Target: a density of 9.332 g/cm³ for HfNiGe2 (Pmc2_1), within 0.007 g/cm³. The biaxial strain in the (001) plane is varied, and each run is calculated with PBE in CP2K. Results can be obtained for 0, +0.5, +1 and +1.5 %, but not for intermediate or other settings.

A first run at 0 % gives 9.468 g/cm³. Because stretching a crystal usually lowers its density, a value that is too high points to the next setting, +0.5 %. It gives 9.422 g/cm³. A linear estimate from the last two runs gives about +1.48 %. The closest setting available is +1.5 %, which yields 9.335 g/cm³. The result is within tolerance, which ends the search after three runs.